To find the thickness of a film with (10-10) faces for which the electron affinity of ZnSe (wurtzite) equals 3.27 eV within 0.03 eV, we run a series of HSE06@PBE calculations in GPAW. The geometries were taken from an earlier relaxation carried out with PBE. We can run calculations at 3.5, 7, 10.5 and 14 Å, and at no other settings.

Our first run is at 7 Å and gives 3.66 eV. The value is above the target. One run alone cannot tell us the direction, so we try 10.5 Å next and obtain 3.80 eV. That step led away from the target. Trying 3.5 Å, on the opposite side, gives 3.28 eV. With the result inside the tolerance around the target of 3.27 eV, the search is complete.